The question is at which biaxial strain in the (0001) plane the mean nearest-neighbour distance of WS2 (P6_3/mmc) reaches 2.4071 Å, within 0.0008 Å. I answered it with PET-OMat-S+D3(BJ) calculations in UPET. My runs are limited to -3, -2, -1 and 0 %, with nothing in between.

At −2 % the first calculation gives 2.3956 Å. The current value is too low. I went to 0 % because stretching a crystal usually moves its atoms apart, and that run returned 2.4072 Å.

Since this is within the tolerance, I ended the search here. For exactly 2.4071 Å, interpolation between the runs gives about −0.02 %.